# Search among crystals of 5 elements by band gap

Using VASP and HSE06, the band gap of 10 crystals of 5 elements is calculated one candidate at a time until a value of 1.64 eV within 0.20 eV is found. Structural relaxation had been carried out separately, with PBE, prior to these calculations.

For every candidate, the mean atomic mass is available in advance, as listed here.

| candidate | mean atomic mass (u) |
|---|---|
| Zn3Cd3Te2Se2S2 (Pc) | 84.2 |
| BaCaLuAsO6 (F-43m) | 52.3 |
| In2AgAuI2N2 (C2) | 102.0 |
| BaNa2MgN2O8 (P-3) | 26.0 |
| HfSiGe3SnN8 (Pm) | 46.8 |
| BaTiSnPbO6 (P4_2/mmc) | 60.7 |
| BaSrZrTiO6 (Pmm2) | 46.0 |
| HfZnCdGeO6 (R3) | 52.5 |
| Be2TlBO3F2 (R32) | 35.5 |
| Al3Ga2SbAs2P2 (Cm) | 55.4 |

Among crystals of 5 elements, a higher mean atomic mass has mostly gone with a smaller band gap in earlier results. The choice of candidate is guided by this.

1. For BaNa2MgN2O8, the first candidate, a band gap of 6.43 eV is obtained.
2. A higher mean atomic mass is sought because the last value is too high. The candidate Zn3Cd3Te2Se2S2 (84.2 u) is taken and gives 1.57 eV.

The target of 1.64 eV is met, so this is the crystal that was looked for.